Among 10 films that contain arsenic, a crystal is sought whose work function equals 4.883 eV to within 0.050 eV. Candidates are calculated one after the other with PBE in VASP.

The table below gives, for each candidate, the mean nearest-neighbour distance from earlier calculations.

| candidate | crystal structure | film | mean nearest-neighbour distance (Å) |
|---|---|---|---|
| CdSiAs2(11-20) | R3m | 6.2 Å | 2.43 |
| BaPd2As2(100) | I4/mmm | 4.5 Å | 2.62 |
| B6As2PN3(10-10) | P31m | 4.5 Å | 1.62 |
| GaCo2As(100) | P2_1 | 9.3 Å | 2.32 |
| Zn2As3I(001) | C2/c | 15.4 Å | 2.52 |
| RuAs4(010) | P2_1/c | 5.1 Å | 2.44 |
| NbSiAs(100) | P4/nmm | 3.5 Å | 2.52 |
| Lu2BiAs(001) | – | 12 Å, As at the surface | 2.90 |
| CoNiAs2(001) | Pnnm | 5.4 Å | 2.31 |
| TiAs(11-20) | P6_3/mmc | 3.6 Å | 2.51 |

The choice is guided by earlier results for films that contain arsenic, in which those with a larger mean nearest-neighbour distance mostly have a smaller work function.

1. The first candidate is RuAs4(010), whose work function comes out as 4.467 eV.
2. This is too low, so a crystal with a smaller mean nearest-neighbour distance is taken next: CoNiAs2(001), whose mean nearest-neighbour distance is 2.31 Å. It gives 4.858 eV.

The result matches the target of 4.883 eV, so this is the crystal that was looked for.